At which pressure does the Fermi velocity of YS (rock salt) reach 9.152 ×10⁵ m/s, within 0.006 ×10⁵ m/s? We answer this with PBEsol calculations in Quantum ESPRESSO. Keep in mind that runs are possible only at 0, 0.5, 1 and 1.5 GPa.

We start at 0.5 GPa and obtain 9.070 ×10⁵ m/s. The result falls short of the target. To see which way to go, we make a second run at 1.5 GPa, giving 9.155 ×10⁵ m/s.

This is close enough to 9.152 ×10⁵ m/s, so the search is complete after two runs. Interpolated between the runs, exactly 9.152 ×10⁵ m/s corresponds to about 1.465 GPa.